Among 8 crystals of space group C2/m, the aim is one with a volume per atom of 15.5 Å³, within 0.5 Å³. Candidates are calculated one after another with vdW-DF-cx in SIESTA.

The mean atomic mass of each candidate is already known and is listed below.

| candidate | mean atomic mass (u) |
|---|---|
| AgSbCl4 | 61.91 |
| NbPt2S6 | 75.05 |
| NbPt2Te6 | 138.74 |
| NbPt2Se6 | 106.32 |
| As2Se3 | 77.35 |
| Li3Al2GaO6 | 20.04 |
| NbNO | 40.97 |
| TaNO | 70.32 |

Earlier results for crystals of space group C2/m point to a rule that holds for most of them: a higher mean atomic mass goes with a larger volume per atom. The candidates were picked on that basis.

AgSbCl4 comes first. The calculation gives 27.0 Å³. Too high. I moved to a lower mean atomic mass with Li3Al2GaO6 (20.04 u), which gives 8.6 Å³. A straight line through the last two results puts the target at a mean atomic mass of about 35.74 u. Of those left, NbNO comes nearest (40.97 u), and it gives 13.6 Å³. After three runs, I have stopped the search with nothing found. The results and the search rule put the mean atomic mass of the wanted crystal between 40.97 u and 61.91 u, with 15.5 Å³ as the aim, but no candidate left untried lies in that interval. The closest was NbNO, with 13.6 Å³.